The task is to find, among 10 crystals of space group Fm-3m, one with a formation energy within 0.09 eV/atom of -2.21 eV/atom. Each candidate requires a separate PBEsol calculation in VASP.

Values of mean nearest-neighbour distance for the candidates, from earlier calculations:

```
candidate   mean nearest-neighbour distance (Å)
K2LiBiI6                                   3.15
AgPb3                                      3.26
K2AuAsCl6                                  2.72
FeCo8Se8                                   2.26
Cs2LiInCl6                                 2.75
LaTaPb2O6                                  2.22
CsLiTa2O6                                  2.18
Cs2LaAgCl6                                 2.91
Ti3Sn                                      2.82
Ca2SiGeO6                                  1.95
```

Earlier results for crystals of space group Fm-3m show that those with a larger mean nearest-neighbour distance mostly have a higher formation energy. This guides the choice of the next candidate.

1. Starting with AgPb3, the calculated formation energy is 0.15 eV/atom.
2. Too high. Next: LaTaPb2O6, with a smaller mean nearest-neighbour distance (2.22 Å). Result: -2.24 eV/atom.

This is the crystal sought. The search is complete after two runs.